Goal of this search: a mean nearest-neighbour distance of 2.7302 Å for CdS (rock salt), with a tolerance of 0.0020 Å. The setting varied is share of Cd replaced by Hg. Calculations use r2SCAN in VASP. We may pick from 0, 25, 50, 75 and 100 %. No other setting can be run.

The first run, at 25 %, gives 2.7395 Å. The result is too high. One run says nothing about direction. So 0 % is tried. The result is 2.7298 Å. Close enough. The target of 2.7302 Å is reached, and the search ends after two runs.